**Selection of a crystal with a target mean nearest-neighbour distance from crystals that contain oxygen**

To find which of 14 crystals that contain oxygen has a mean nearest-neighbour distance of 2.30 Å within 0.02 Å, calculations with r2SCAN in VASP were carried out candidate by candidate.

Each candidate's mean atomic mass, known beforehand, is shown below.

| candidate | mean atomic mass (u) |
|---|---|
| BaTiAl2O6 (P4/mmm) | 33.5 |
| Ba2LaCu3O7 (Pmmm) | 55.1 |
| GaInO3 (Pnma) | 46.5 |
| NiBiO3 (R3m) | 63.1 |
| MgZnHg2O4 (Pmmm) | 69.4 |
| Hf2TiNbO8 (Cm) | 52.1 |
| Sc2TaNbO8 (C222) | 41.0 |
| Hf2SnO6 (Immm) | 63.5 |
| KCa4AsO3 (P-6m2) | 35.8 |
| TiO (P-62m) | 31.9 |
| MgZrCdGeO6 (R3) | 39.7 |
| Li2GeO3 (Cmc2_1) | 22.4 |
| YHf2TaO8 (I-4) | 62.9 |
| Si2GeSnO8 (C2) | 31.3 |

Earlier results for crystals that contain oxygen show that those with a higher mean atomic mass mostly have a larger mean nearest-neighbour distance. This relation was used to guide the choice of candidates.

A value of 1.66 Å was obtained for the first candidate, Si2GeSnO8. This result is too low, so a candidate with a higher mean atomic mass was taken next: Hf2SnO6, with a mean atomic mass of 63.5 u. It gave 2.18 Å. Too low a result led to the choice of a crystal with a higher mean atomic mass, namely MgZnHg2O4 (69.4 u), which yielded 2.31 Å. The result matches the target of 2.30 Å, and the search among the crystals was ended.